At which pressure the Young's modulus of NbC (rock salt) comes to 552 GPa, within 1 GPa, is settled here by calculations with PBEsol in VASP. Only the settings 0, 2, 4 and 6 GPa were available for the runs.

Starting at 4 GPa, the calculation gives 562 GPa.
Since the value is too high and one run alone cannot show the direction, a second run follows at 2 GPa, giving 552 GPa.
Since this result is close enough to the target of 552 GPa, the search ends.